This entry looks for a longitudinal speed of sound of 4.181 km/s, to within 0.100 km/s, among 11 crystals of three elements, calculating one candidate at a time with SevenNet-l3i5+D3(BJ) in SevenNet 0.13.0.

The mean atomic mass of each candidate is already known and is listed below.

```
candidate         mean atomic mass (u)
AlInO3 (R32)                      38.0
Hf3TiSe8 (P1)                    101.3
HgCdSe2 (P6_3mc)                 117.7
Al3InO6 (Cm)                      29.2
In3As2P (C2)                      87.5
ScInO3 (R-3)                      41.6
Sr4SeS3 (Pm-3m)                   65.7
Zr2N2O (I4/mmm)                   45.3
Ge3Sn3N8 (Imm2)                   49.0
LiGaSe2 (I-42d)                   58.7
AlInSe3 (Cm)                      75.7
```

Previous data on crystals of three elements link a higher mean atomic mass to a lower longitudinal speed of sound in most cases, and that steers which candidate comes next.

1. The search starts with AlInO3, whose longitudinal speed of sound comes out at 7.296 km/s.
2. Above target, so the next pick is In3As2P, whose mean atomic mass, 87.5 u, is higher. Result: 4.149 km/s.

This is the crystal we were looking for, so the search stops here.